The share of Nb replaced by Ta at which the mean nearest-neighbour distance of LiNbO3 (R3c) attains 1.9515 Å, to within 0.0008 Å, is to be determined. For this purpose, calculations are carried out with MACE-MPA-0 using MACE. The settings open to calculation are restricted to 0, 25, 50, 75 and 100 %.

The search is begun at 75 %, where 1.9489 Å is obtained. This falls short of the target, but one run alone does not reveal how the value responds to the setting. A second run at 50 % gives 1.9462 Å. From a straight line through the two most recent results, the target is expected at about 99 %. At 100 %, the closest setting available, 1.9531 Å is obtained. Although the results for the neighbouring settings 75 % and 100 % lie on either side of the target of 1.9515 Å, both fall outside the tolerance. The best available result is therefore that for 100 %, namely 1.9531 Å. If the result is assumed to vary linearly between 75 % and 100 %, the target corresponds to about 90 %.